### Which strain along [100] under uniaxial stress gives the wanted transverse strain for ZnPd (P4/mmm)

This search looks for the strain along [100] under uniaxial stress that gives ZnPd (P4/mmm) a transverse strain of −0.37 %. The tolerance is 0.07 %. Each run uses PBE in GPAW 26.7.0. Only -2, -1, +1 and +2 % can be used. Other settings are not available for runs.

The search starts at −1 %. The result is 0.35 %. The value so far is too high. It is known that a crystal that is stretched in one direction usually shrinks across it. The next setting is therefore +2 %. It gives −0.73 %.

The last two runs suggest, on a straight line, a setting of about +1.0 %. The nearest available one is +1 %. At +1 %, the value is −0.35 %. The result meets the target of −0.37 % within the tolerance. The search stops after three runs.